The task in this exercise is to find the biaxial strain in the (010) plane that brings the density of HfGe2SnO8 (Cmm2) to 7.14 g/cm³, to within 0.03 g/cm³, using PBEsol as implemented in VASP. Calculations are available only at the following settings: -2.4, -1.2, 0, +1.2 and +2.4 %.

To start, we try 0 %, which gives 7.28 g/cm³. So far the result is too high. We know that stretching a crystal usually lowers its density. Following that, the next run uses +1.2 % and yields 7.14 g/cm³. That value lies close enough to the target of 7.14 g/cm³, and the search stops after two runs.